### A target density among crystals of space group P-3m1

There are 16 crystals of space group P-3m1 to choose from. We want one whose density is 5.046 g/cm³, within 0.400 g/cm³, and we calculate one candidate at a time with PBE in VASP. The table below gives the mean atomic mass of each candidate, which is known in advance.

| candidate | mean atomic mass (u) |
|---|---|
| HfMoC2 | 74.6 |
| AlO6 | 17.6 |
| ScGa2N3 | 37.7 |
| NbMo3Te8 | 116.8 |
| Cs | 132.9 |
| Ta2As3 | 117.3 |
| Be2SbP3 | 38.8 |
| NbOs2Te3 | 142.7 |
| Zn6O | 58.3 |
| Na2N | 20.0 |
| Ge2Sb2Te5 | 114.1 |
| Pt2Se3 | 125.4 |
| Ta2H3 | 73.0 |
| MgCd2SO2 | 52.2 |
| Mg2O5 | 18.4 |
| LiAl3O | 20.8 |

Among crystals of space group P-3m1, a higher mean atomic mass has mostly gone with a higher density in earlier results. This helps us decide which candidate to try.

1. The first candidate is Be2SbP3, which gives 3.710 g/cm³.
2. Too low. To bring the value up, we move to a higher mean atomic mass. The next candidate is MgCd2SO2 with 52.2 u, and it gives 4.875 g/cm³.

This crystal meets the target of 5.046 g/cm³. The search took two runs.